Which of 11 single layers has an ionisation energy of 5.048 eV, within 0.050 eV? We calculate the ionisation energy one candidate at a time with rSCAN in GPAW 26.7.0. The calculations start from structures that had already been relaxed with rev-vdW-DF2. The candidates and their band gaps, known from earlier calculations, are listed below.

```
candidate    band gap (eV)
Ge6Sn2Se5S3          1.263
BN                   5.234
GeC                  2.313
GeS                  1.981
PbI2                 2.936
BP                   1.063
WSe2                 1.729
WTe2                 1.225
Ge2PBr               1.425
MoTe2                1.165
WMoTe4               1.188
```

Earlier results for single layers show that those with a larger band gap mostly have a higher ionisation energy, and this guided the choice of candidates. The first calculation, for PbI2, yields 6.647 eV. This is too high, so a crystal with a smaller band gap comes next: MoTe2, whose band gap is 1.165 eV. It gives 5.062 eV. Its value matches the target of 5.048 eV within the tolerance, so this crystal is the one the search was looking for.